Among 10 crystals of space group P3m1 we look for a crystal whose minimum direct gap is 0.9 eV to within 0.1 eV. Each candidate is calculated separately with HSE06@PBE, using GPAW 26.7.0. The structures were not relaxed with the method used here but were obtained earlier with PBEsol. For all candidates the mean atomic mass is known in advance:

<table>
<tr><th>candidate</th><th>mean atomic mass (u)</th></tr>
<tr><td>CaZnHgTe3</td><td>115</td></tr>
<tr><td>ZnCdHgTe3</td><td>127</td></tr>
<tr><td>LiAlS2</td><td>25</td></tr>
<tr><td>CaZnCd2O4</td><td>49</td></tr>
<tr><td>Ga3AsP2</td><td>58</td></tr>
<tr><td>Mg2ZnCdO4</td><td>36</td></tr>
<tr><td>Mg2Zn3Cd3O8</td><td>44</td></tr>
<tr><td>ZnCd7Se8</td><td>93</td></tr>
<tr><td>BaGaGeH</td><td>70</td></tr>
<tr><td>MgCdSnO3</td><td>51</td></tr>
</table>

For crystals of space group P3m1, earlier results suggest that a higher mean atomic mass usually comes with a smaller minimum direct gap, so the choice follows that trend.

1. First, Ga3AsP2 is calculated, with a minimum direct gap of 2.1 eV.
2. The last value is too high. Choosing a higher mean atomic mass leads to CaZnHgTe3, with a mean atomic mass of 115 u, which gives 1.2 eV.
3. The value is too high. Moving to a higher mean atomic mass, we calculate ZnCdHgTe3, whose mean atomic mass is 127 u, and obtain 0.9 eV.

This crystal is the one sought, and the search ends.